Among 12 crystals that contain tantalum, I searched for the one whose bulk modulus is 203 GPa, with a tolerance of 7 GPa. I calculated the bulk modulus for each candidate in turn using PET-OMat-S in UPET. The following table shows the formation energy of the candidates, as known from earlier calculations.

| candidate | structure | formation energy (eV/atom) |
|---|---|---|
| TaNbCN | P-6 | -0.697 |
| Ta2GaC | R3m | -0.539 |
| Ta5AlC6 | P-3m1 | -0.480 |
| Zr2TaGe6 | C222 | -0.443 |
| TaWB4 | P-6m2 | -0.460 |
| Ta2Nb2VC5 | Imm2 | -0.536 |
| HfTaGa4 | Pmmm | -0.129 |
| ZrTaW2Si8 | C222 | -0.359 |
| Ta2NbP3 | P-3m1 | -0.472 |
| Ti3Ta5C4 | P3m1 | -0.551 |
| Ti2Ta3C5 | C2/m | -0.798 |
| HfTa2WSi4 | Pm | -0.417 |

For crystals that contain tantalum, earlier results suggest that the bulk modulus is mostly lower when the formation energy is higher. I used this rule to pick candidates.

The first candidate I calculated was Zr2TaGe6, and its bulk modulus came out as 122 GPa. The value was too low. I therefore picked TaNbCN, with a lower formation energy of -0.697 eV/atom, and got 275 GPa. The straight line through the two most recent results meets the target at a formation energy of about -0.577 eV/atom. The nearest candidate still left was Ti3Ta5C4 (-0.551 eV/atom), which gave 200 GPa. I took this crystal as the answer, having made three runs.